## Finding the strain along [11-20] under uniaxial stress at which WMoSe4 (P-3m1) reaches a target mean nearest-neighbour distance

We look for the strain along [11-20] under uniaxial stress at which WMoSe4 (P-3m1) has a mean nearest-neighbour distance of 2.5442 Å. A difference of 0.0004 Å is allowed. The runs use GFN1-xTB in tblite. Only a fixed set of settings can be used. These are -1.5, -1, -0.5 and 0 %.

We start at −1 %. The result is 2.5413 Å. With the value too low, and knowing that stretching a crystal usually moves its atoms apart, we choose −0.5 %. This run gives 2.5440 Å. This is close enough to 2.5442 Å. The search ends after two runs.